Which of 13 crystals of space group I-4m2 has a mean nearest-neighbour distance of 2.390 Å within 0.020 Å? Candidates calculated in turn with PET-OMAD-S using UPET. Mean atomic mass is available for every candidate:

| candidate | mean atomic mass (u) |
|---|---|
| ZnBeTeSe | 70.2 |
| Ge4SnC | 70.2 |
| ZnCd2Se3 | 87.9 |
| K3NaCu4Mo4N8 | 44.5 |
| B7PN6 | 13.6 |
| AlGa2As3 | 65.2 |
| AlGa2P3 | 43.2 |
| Si3Ge2C | 40.3 |
| AlGa2Sb3 | 88.6 |
| GaIn2Bi2P | 124.7 |
| Ga5As2P3 | 59.1 |
| ZnPb4Se5 | 128.9 |
| Lu2H2C | 72.8 |

Among crystals of space group I-4m2, those with a higher mean atomic mass have mostly had a larger mean nearest-neighbour distance in earlier results, so the search uses mean atomic mass as a guide.

First candidate: AlGa2P3. Mean nearest-neighbour distance: 2.358 Å. Below target, so higher mean atomic mass next: Ga5As2P3, mean atomic mass 59.1 u, gives 2.386 Å. This is the crystal sought. Search closed.